At which strain along [110] under uniaxial stress does the volume per atom of Si2GeSn (P-4m2) reach 24.968 Å³, to within 0.020 Å³? Calculations with PBE in CP2K 2026.2 are used to find out. A run may be requested at -1.6, -0.8, 0, +0.8 and +1.6 %, but not at any other setting.

The search starts at 0 %. The result there is 25.064 Å³. So far the result is too high. Given that stretching a crystal usually gives it more volume, the setting on the side indicated is -1.6 %, and it yields 24.882 Å³. A linear estimate from the last two runs puts the target at roughly -0.84 %. We therefore run at -0.8 %, the closest available setting, and obtain 24.972 Å³. That is close enough to the target to count, and the search ends here.

The table below lists every run described above, in the order in which it was carried out.

```
strain (%)	volume per atom (Å³)
0	25.064
-1.6	24.882
-0.8	24.972
```